The elastic constant C12 across crystals that contain gallium and the search for a desired value

There are 9 crystals that contain gallium to choose from, and the aim is an elastic constant C12 of 28.93 GPa, within 6.00 GPa. Each candidate's elastic constant C12 is computed separately at the SevenNet-0+D3(BJ) level in SevenNet 0.13.0.

The formation energy of every candidate is already known from previous calculations. The values are as follows.

| candidate | structure | formation energy (eV/atom) |
|---|---|---|
| AlGaIn2Sb4 | R3m | −0.05 |
| AlGa2InO6 | P-3m1 | −2.09 |
| GaAlN2 | P3m1 | −1.08 |
| GaInTeSe | R3m | −0.36 |
| AlGaCu2O4 | P-3m1 | −1.75 |
| ScAlGa2O6 | R3 | −2.65 |
| GaAlAs2 | R3m | −0.38 |
| Ga4TeSe3 | P3m1 | −0.50 |
| Ga4BiSb3 | P-4m2 | −0.04 |

Which candidate to try is decided with reference to crystals that contain gallium, for which earlier work shows that a higher formation energy is mostly accompanied by a lower elastic constant C12. First in line is AlGaCu2O4, with a calculated elastic constant C12 of 88.36 GPa. The value lies above the target, and GaAlN2, whose formation energy of −1.08 eV/atom is higher, is tried next. The result is 150.78 GPa. With GaAlN2, the value has moved in the wrong direction, so factors other than the formation energy must play a part. The search goes on. As the result exceeds the target, the next candidate should have a higher formation energy. Ga4BiSb3, with −0.04 eV/atom, yields 32.57 GPa. As the value lies within the tolerance of the target, this crystal is the one sought, found after three runs.